**Finding the pressure that gives Ga2SbAs (P-4m2) a set volume per atom**

Find, with PBE+D4 in CP2K, the pressure that gives Ga2SbAs (P-4m2) a volume per atom of 25.3 Å³ within 0.1 Å³. Runs can be made at 0, 0.5, 1 and 2 GPa only.

Start at 0.5 GPa, which gives 25.6 Å³.
Pressure lowers the volume per atom. With the value too high, the search moves to 1 GPa, which gives 25.4 Å³.
This matches 25.3 Å³ within the tolerance. The search ends after two runs.